Our goal is a crystal with a density of 9.6 g/cm³, within 0.2 g/cm³, among 12 crystals that contain cobalt. With PBE in the unnamed code, we calculate one candidate at a time until we find one.

Below you find the mean atomic mass of each candidate, taken as known before the search starts.

```
candidate,structure,mean atomic mass (u)
Fe2CoPd,Amm2,69
Fe5CoPd3Rh,P4mm,76
CoCu2Se3,P-6m2,70
FeCoPd2,P4/mmm,82
Nb3AlCo8,R3m,65
CoRh,R-3m,81
MnFeCoNi2,Pc,57
Fe2CoPt,Amm2,91
AlGa3Co4,Im-3m,59
ZrTaAl4Co6,Pmm2,61
Mn3Co3Pt2,P4mm,91
La2CoRuO6,P2_1/c,53
```

Among crystals that contain cobalt, earlier results show that the density is mostly higher when the mean atomic mass is higher, which gives us a sensible order in which to test the candidates.

We begin the search with ZrTaAl4Co6, obtaining a density of 7.8 g/cm³. Because the value is below the target, we look for a higher mean atomic mass and take Fe5CoPd3Rh (76 u). Its result is 9.5 g/cm³. The search among the crystals is complete, since this one meets the target of 9.6 g/cm³.